In this example, the question is at which biaxial strain in the (0001) plane the in-plane stress of NbVN2 (P3m1) reaches -7.13 GPa, within 0.60 GPa. To answer it, we run calculations with PBE in Quantum ESPRESSO. You cannot pick any value you like here. Runs are possible at -1, -0.5, +0.5 and +1 %, and at no other settings.

Our first try is at +1 %, and it gives 6.20 GPa. So far the value is too high. Since more stretching needs more tensile stress, the next setting should lie on the side this points to, so we try +0.5 %. It gives 3.14 GPa. Next, we draw a straight line through the last two points. It meets the target near -1.18 %, so we run at -1 %, the closest setting, and get -6.75 GPa. That is within the tolerance of the target, so the search is finished.